## Finding a crystal with a given elastic constant C33 among crystals that contain bismuth

The search ran over 9 crystals that contain bismuth, looking for an elastic constant C33 of 174 GPa within 4 GPa. Candidates were calculated one after another with PET-OMAD-S in UPET.

Here is the volume per atom for each candidate, as known from earlier calculations.

<table>
<tr><th>candidate</th><th>volume per atom (Å³)</th></tr>
<tr><td>TaBiS2 (R-3m)</td><td>19.36</td></tr>
<tr><td>AlGaBi2 (P4/mmm)</td><td>24.82</td></tr>
<tr><td>NiBiO3 (R3c)</td><td>11.11</td></tr>
<tr><td>AlInBi2 (R-3m)</td><td>27.66</td></tr>
<tr><td>BiSbO4 (I4_1/a)</td><td>13.50</td></tr>
<tr><td>In5BiSb4 (I-4m2)</td><td>35.19</td></tr>
<tr><td>Sr2Bi (I4/mmm)</td><td>37.84</td></tr>
<tr><td>AlBiAsP (P3m1)</td><td>27.39</td></tr>
<tr><td>NbBiTe2 (P-3m1)</td><td>26.54</td></tr>
</table>

The choice was guided by earlier results for crystals that contain bismuth, where those with a larger volume per atom mostly had a lower elastic constant C33.

1. We started with Sr2Bi, which gave 71 GPa.
2. The value was too low. Next came TaBiS2, a crystal with a smaller volume per atom (19.36 Å³), and it gave 97 GPa.
3. That was too low, so the next crystal had a smaller volume per atom. It was NiBiO3, with 11.11 Å³, and it gave 171 GPa.

That result met the target, and we were done after three runs.